We want to know at which biaxial strain in the (0001) plane the density of Ga2In2AsP3 (R3m) reaches 4.679 g/cm³, within 0.020 g/cm³. We answer this with PBEsol calculations in VASP. Runs are available at -3, -1.5, 0, +1.5 and +3 % and at no other settings.

At 0 %, the starting point, the calculation yields 4.771 g/cm³. The value obtained so far is too high. Since stretching a crystal usually lowers its density, the next run uses +3 %, which gives 4.571 g/cm³. The linear estimate from the last two runs is about +1.4 %. The nearest setting we can use is +1.5 %, and it gives 4.670 g/cm³. That is within the tolerance, and the search stops here, after three runs in total.